The strain along [100] under uniaxial stress at which the minimum direct gap of Si2GeSnO8 (Cmm2) comes to 2.107 eV, within 0.010 eV, is sought. Calculations were performed with WC in GPAW. All calculations were performed on structures previously relaxed with PBEsol. No settings other than 0, +1.2, +2.4 and +3.6 % were considered in the calculations.

At 0 %, the first run yields 2.173 eV. A value that was too high was obtained in the first run, which used one of the two extreme settings. The remaining candidates all lay on one side, and +2.4 % was taken next. The result was 2.029 eV. A straight line through the last two runs reaches the target at about +1.1 %. The nearest available setting is +1.2 %, which gives 2.102 eV. The deviation from the target is within the tolerance. The search was therefore closed.